**Which of the crystals of space group I2_12_12_1 has the required mean nearest-neighbour distance**

Which of 10 crystals of space group I2_12_12_1 has a mean nearest-neighbour distance of 2.44 Å, within 0.01 Å? We calculated the mean nearest-neighbour distance for one candidate at a time with PET-OMat-S in UPET 0.3.1.

For all candidates the mean atomic mass is already available:

| candidate | mean atomic mass (u) |
|---|---|
| MgSnBiP | 95.74 |
| Al3InAs2P2 | 50.94 |
| MgZnC2N4 | 21.22 |
| GeSn2Pb | 129.31 |
| MgSnAsP | 62.23 |
| MgSnSbP | 73.94 |
| Cd2SeS | 83.96 |
| CdSnAsP | 84.25 |
| SiGe | 50.36 |
| ZnSnTeC | 80.93 |

Earlier results for crystals of space group I2_12_12_1 suggest that the mean nearest-neighbour distance is mostly larger where the mean atomic mass is higher, and the search uses this as a guide. For MgSnSbP, the first candidate, the mean nearest-neighbour distance is 2.65 Å. Above the target, hence a lower mean atomic mass: MgSnAsP, with 62.23 u, gives 2.58 Å. Linearly, the target should lie at a mean atomic mass of about 38.81 u. The nearest remaining crystal is SiGe (50.36 u), which gives 2.40 Å. From the last two runs, a linear estimate points to a mean atomic mass of about 53.00 u. Al3InAs2P2, with 50.94 u, is closest among the rest and yields 2.44 Å. The search ends with Al3InAs2P2, which gives 2.44 Å, after four runs in all.